How to set the strain along [100] under uniaxial stress so that B3PN2 (Imm2) reaches a chosen band gap

We want the strain along [100] under uniaxial stress at which B3PN2 (Imm2) has a band gap of 0.87 eV, give or take 0.02 eV. The runs below use PBE in VASP. The crystal structures were relaxed beforehand with r2SCAN, not with the method used for these values. You can't pick an arbitrary value here. Runs are possible only at -1.6, -0.8, 0, +0.8 and +1.6 %.

The run at 0 % is the starting point, and it yields 0.78 eV. This falls short of the target. To find out which way to move, the next run is at +1.6 %, and it comes out at 0.95 eV. From the last two results, a straight line hits the target at roughly +0.85 %. The nearest setting, +0.8 %, gives 0.88 eV. The result is within the tolerance around the target, which ends the search after three runs.